This search covers 12 crystals of space group P-6m2. The aim is a density of 9.08 g/cm³, within 0.30 g/cm³, calculated with LDA in VASP 6.6.1, one crystal after another.

We already have the mean atomic mass of each candidate, listed here:

| candidate | mean atomic mass (u) |
|---|---|
| Y3Mg | 72.8 |
| OsTc3 | 120.3 |
| KCdCO3F | 32.9 |
| B2SbN | 39.3 |
| BaAlSi | 64.1 |
| RbCdCO3F | 39.6 |
| LiMg2 | 18.5 |
| MoTe2 | 117.0 |
| InSe | 96.9 |
| Ca3Mg | 36.1 |
| BaAlGe | 79.0 |
| Li5Mg | 9.8 |

For crystals of space group P-6m2, earlier results link a higher mean atomic mass to a higher density in most cases. That guides which candidate comes next.

First candidate: LiMg2. Its density comes out at 1.51 g/cm³. The result lies below the target. Next is InSe, whose mean atomic mass is higher (96.9 u), and it yields 5.78 g/cm³. Below target, so a higher mean atomic mass is next: OsTc3 (120.3 u) gives 14.50 g/cm³. A straight line through the last two results puts the target at a mean atomic mass of about 105.8 u. Of the candidates left, MoTe2 comes nearest (117.0 u) and gives 7.91 g/cm³. The search stops here after four runs. The results so far and the search rule put the wanted mean atomic mass between 117.0 u and 120.3 u, but none of the untried candidates falls in that range. The closest result is 7.91 g/cm³ for MoTe2.